# Finding the pressure that gives Ti2Al3Co (P4mm) a target mean nearest-neighbour distance

Target: a mean nearest-neighbour distance of 2.5723 Å for Ti2Al3Co (P4mm), within 0.0020 Å. The setting varied is pressure, and each run is carried out with PBEsol in GPAW. No intermediate settings are available, as runs are limited to 0, 2.5, 5 and 7.5 GPa.

The search begins with a run at 0 GPa. The result is 2.6032 Å. Because pressure usually brings the atoms closer together and the current value is too high, the workflow selects 2.5 GPa as the next setting. It returns 2.5872 Å.

A straight line through the last two runs reaches the target at about 4.8 GPa. The nearest available setting is 5 GPa, which gives 2.5724 Å. This lies within the tolerance, so the search ends.